Here I look among 9 crystals of space group Imma for one with a band gap of 2.80 eV within 0.10 eV, calculating each candidate in turn with PBE0@PBE in GPAW. The structures used here had already been relaxed with r2SCAN.

Below is the mean atomic mass of every candidate, known before the search.

| candidate | mean atomic mass (u) |
|---|---|
| CsSnI2Br | 117.06 |
| AgBiI4 | 137.41 |
| Si2GeN4 | 26.40 |
| ZnAlInO4 | 38.74 |
| Hf2GeN4 | 69.38 |
| ZnAlGaO4 | 32.30 |
| CaMgHN | 19.85 |
| HfSnS4 | 70.91 |
| Al2CdS2O2 | 37.50 |

In earlier results for crystals of space group Imma, the band gap is mostly smaller when the mean atomic mass is higher. This tells me which candidate to try.

1. My first choice is Si2GeN4, which gives 3.88 eV.
2. To bring the value down I need a higher mean atomic mass, so I calculate Hf2GeN4 (69.38 u) and find 2.69 eV.
3. The result is below the target. Next I try Al2CdS2O2, whose mean atomic mass is lower (37.50 u), and obtain 2.81 eV.

That matches the target of 2.80 eV within the tolerance, so I stop here.